Using Quantum ESPRESSO 7.5 with PBEsol, we go through 12 crystals that contain gallium, one at a time, to find a formation energy of −1.66 eV/atom within 0.07 eV/atom.

For every candidate, the mean atomic mass is already known and listed here.

\begin{tabular}{lr}
\hline
candidate & mean atomic mass (u) \\
\hline
Al3GaIn3P7 (R3m) & 50.85 \\
ScAlGaInSe6 (R3) & 73.03 \\
Ga3As2PO12 (C2) & 32.33 \\
ScGa3O6 (R-3) & 35.01 \\
AlGa3Sb3N (Pmm2) & 76.93 \\
GaFe2Co (Heusler) & 60.09 \\
K2Ga2TeSO2 (Pmm2) & 51.16 \\
Ga5InAs5N (P3m1) & 71.00 \\
AlGa3AsP3 (P3m1) & 50.50 \\
GaIn2AsN2 (P3m1) & 67.05 \\
Y3Al2GaN6 (P3m1) & 39.54 \\
Ga2FeO4 (spinel) & 37.04 \\
\hline
\end{tabular}

Among crystals that contain gallium, a higher mean atomic mass has mostly gone with a higher formation energy in earlier results, which helps us decide what to try.

1. Our first calculation is for GaFe2Co, and it gives a formation energy of −0.06 eV/atom.
2. We need to come down, so we try a lower mean atomic mass: Ga3As2PO12 at 32.33 u, which gives −1.71 eV/atom.

That meets the target of −1.66 eV/atom, and this crystal is the one we were after.